## Which of the crystals that contain tantalum has the wanted volume per atom

This entry records a search among 8 crystals that contain tantalum for a volume per atom of 12.9 Å³, within 0.2 Å³. I run HSE06 in the unnamed plane-wave code for one candidate at a time. For each candidate the table gives the known mean atomic mass.

\begin{tabular}{lrr}
\hline
candidate & structure & mean atomic mass (u) \\
\hline
TaAs & rock salt & 128 \\
Ba3TiTa2O9 & P-3m1 & 64 \\
TaNbN2 & Amm2 & 75 \\
TaPt & P4/nmm & 188 \\
TaSi2 & Fddd & 79 \\
TaMoN2 & P-6m2 & 76 \\
Na2TaNbO6 & R3 & 42 \\
SrTaO3 & I4/mcm & 63 \\
\hline
\end{tabular}

Earlier results for crystals that contain tantalum show that those with a higher mean atomic mass mostly have a larger volume per atom. I use this to guide the choice.

For TaSi2, the first candidate, I get 14.5 Å³. To bring the value down I go to a lower mean atomic mass: Na2TaNbO6 at 42 u gives 11.9 Å³. Drawing a straight line through the two most recent results, the target corresponds to a mean atomic mass of roughly 56 u. Of the candidates left, SrTaO3 (63 u) is nearest, and its result is 13.0 Å³. The result is close enough to 12.9 Å³, which makes this the crystal I was after.